Here the candidates are 11 crystals that contain lithium, and the target is a volume per atom of 30.3 Å³ within 0.8 Å³. We compute it with PBE in VASP for one crystal at a time.

As a guide we use the mean atomic mass, known for all candidates and listed below.

| candidate | structure | mean atomic mass (u) |
|---|---|---|
| Li3BH6 | Immm | 4 |
| Li2AlO | P-3m1 | 14 |
| LiV | P6_3/mmc | 29 |
| LiPS3 | P-6c2 | 27 |
| Li3Ge4N | P3m1 | 41 |
| LiPb2 | P6/mmm | 140 |
| LiHfO2 | P4/mmm | 54 |
| Li2ZrO2 | P-3m1 | 27 |
| LiY3 | Im-3m | 68 |
| LiCo3Pt | Pm-3m | 76 |
| Li5Ti3 | Im-3m | 22 |

In earlier work on crystals that contain lithium, crystals with a higher mean atomic mass mostly had a larger volume per atom. We rely on this trend, within crystals that contain lithium, to pick the next candidate.

For Li3Ge4N, the first crystal we calculate, the volume per atom is 16.6 Å³. With the value too low, the next choice is LiPb2, which has a higher mean atomic mass of 140 u and gives 29.8 Å³. So this is the crystal we were looking for.